We determine the share of Ba replaced by Pb at which the band gap of BaSe (rock salt) reaches 2.0 eV to within 0.1 eV, using PBE calculations performed with PySCF. The crystal structures were relaxed beforehand with PBEsol. In the present work, only the settings 0, 25, 50 and 75 % were accessible to calculation.

An initial calculation at 50 % yields 0.9 eV. This value is too low, and since a single run does not indicate the direction of change, a second run is made at 75 %. It gives 0.4 eV. Reversing direction after the unfavourable step, we perform a run at 25 %, which gives 1.5 eV. A linear estimate based on the last two runs places the target near 2 %. The closest available setting is 0 %, which yields 2.0 eV. The value thus meets the target of 2.0 eV within the stated tolerance, and the search ends here after four runs.

The runs described above are listed below in the order in which they were carried out.

```
share replaced (%),band gap (eV)
50,0.9
75,0.4
25,1.5
0,2.0
```